Which of 13 crystals that contain ruthenium has a net spin moment per atom of 2.855 μB, within 0.100 μB? To answer this, the net spin moment per atom is calculated candidate by candidate at the PBE+U level using VASP.

The volume per atom of each candidate, known from earlier calculations, is listed below.

| candidate | structure | volume per atom (Å³) |
|---|---|---|
| Gd3Ru8C6 | Fmmm | 13.07 |
| Ba2GdRuO6 | C2/m | 15.16 |
| Ba5Fe2RuO10 | I4/mmm | 16.57 |
| LiCo3Ru4O12 | Im-3 | 10.39 |
| Sr4CrRuO8 | Cmmm | 13.90 |
| Ba2CrRuO6 | I4/mmm | 13.05 |
| Gd2AlRu2 | Cmce | 20.71 |
| LaGd2Ru8C6 | Fmmm | 13.20 |
| Gd2Al9RhRu2 | Cmcm | 17.12 |
| Ba2VRuO6 | Fmmm | 12.95 |
| Sr3CrRu2O9 | Cmcm | 12.62 |
| Eu2RuRe3 | P6_3/mmc | 19.29 |
| Gd3GaRu2 | Fd-3m | 21.66 |

In the case of crystals that contain ruthenium, earlier work shows that a larger volume per atom is largely associated with a larger net spin moment per atom, and the search is steered accordingly. The first candidate, Sr4CrRuO8, gives a net spin moment per atom of 0.000 μB. As this falls short of the target, a crystal with a larger volume per atom is chosen next: Gd3GaRu2, with 21.66 Å³, which gives 3.661 μB. The last two results, joined by a straight line, point to a volume per atom of about 19.95 Å³. Among the candidates left, Eu2RuRe3 is nearest, with 19.29 Å³, and gives 2.282 μB. Joining the two most recent results with a straight line indicates a volume per atom of roughly 20.27 Å³. Gd2AlRu2, at 20.71 Å³, is the closest remaining choice and returns 2.835 μB. The result agrees with 2.855 μB within the tolerance, so this crystal is the one sought.